# Si5SnC6 (P3m1): solving for the pressure at a wanted band gap

Target: band gap of Si5SnC6 (P3m1) equal to 0.644 eV within 0.005 eV, varying pressure. Method PBE, code SIESTA 5.4.2. There are no runs outside 0, 1.5, 3, 4.5 and 6 GPa, so intermediate settings cannot be checked.

At 0 GPa the result is 0.693 eV. Too high at the extreme setting means the remaining settings are all on one side. The next run uses 3 GPa and returns 0.643 eV. That is within the tolerance of the target, so the search stops here after two runs.